**WMoPb2O8 (I-4): finding the strain along [110] under uniaxial stress that gives the wanted mean nearest-neighbour distance**

The question here is which strain along [110] under uniaxial stress brings the mean nearest-neighbour distance of WMoPb2O8 (I-4) to 1.940 Å, within 0.001 Å. I ran PET-OMat-S in UPET to find it. The available runs cover -3, -2, -1 and 0 % and nothing in between.

Starting at 0 %, I obtain 1.947 Å. At this point the value was too high, and it is known that stretching a crystal usually moves its atoms apart. Following that, I tried -2 %, which gave 1.940 Å. This lies close enough to the target of 1.940 Å, and I stopped after two runs.